For GaN (wurtzite), the distance to the site's neighbours should be 2.40 Å, within 0.01 Å. Which share of N replaced by Cl gives this? SevenNet-l3i5 calculations in SevenNet 0.13.0 are used to find out. The available settings are 0, 5.56, 12.5 and 25 %, and no others.

At 25 %, the first run gives 2.87 Å. The first run sat at an end of the range. Its value was too high. So only the settings on one side are left. We try 5.56 % next and get 2.37 Å. The results at 5.56 % and 25 % bracket the target. The next run is at 12.5 %, which lies in between. It gives 2.40 Å. This is within the tolerance of the target value. We stop here after three runs.